HfTiSiSnO8 (I-4m2): finding the pressure that gives a chosen change in volume per atom

Which pressure brings the change in volume per atom of HfTiSiSnO8 (I-4m2) to −6.25 %, within 0.20 %? Calculations with r2SCAN, carried out in the unnamed plane-wave code, settle this. The available runs are limited to 4, 8, 12 and 16 GPa.

Starting at 4 GPa, we obtain −1.74 %. The opening run sat at one end of the range of settings. Its value is too high. This leaves only the settings on one side. The search continues with 12 GPa, which yields −4.80 %. A straight line through the last two runs reaches the target at about 15.8 GPa. The nearest available setting is 16 GPa, and it gives −6.16 %. This value is close enough to the target of −6.25 %. No further run is needed.